Among 12 crystals that contain lead, we look for one whose Fermi velocity equals 12.4 ×10⁵ m/s, within 0.4 ×10⁵ m/s, calculating one candidate after another with PBE in VASP. A relaxation with PBEsol precedes these calculations and supplies the crystal structures. For all candidates, the mean atomic mass is available beforehand, as listed below.

```
candidate  structure  mean atomic mass (u)
InPbTe2       P4/mmm                144.31
Ge2SnPb         Pmm2                117.79
CdPb         WC type                159.81
MgPbSeC          R3m                 80.62
NaPb          P4/mmm                115.09
RuPbAs2          R3m                114.53
HgSnPb2           Cm                183.42
GeSnPbC         P3m1                102.64
GePb           I-4m2                139.91
AlPb            C2/m                117.09
Fe2RuPb      Heusler                104.99
MgPb            Pmma                115.75
```

Among crystals that contain lead, a higher mean atomic mass mostly goes with a higher Fermi velocity, according to earlier results. The search uses this to choose among the candidates.

The search begins with Ge2SnPb. Its Fermi velocity comes out at 5.7 ×10⁵ m/s.

Too low, so we turn to CdPb, whose mean atomic mass of 159.81 u is higher. It gives 12.2 ×10⁵ m/s.

With this result, the crystal matches the target, and the search finishes.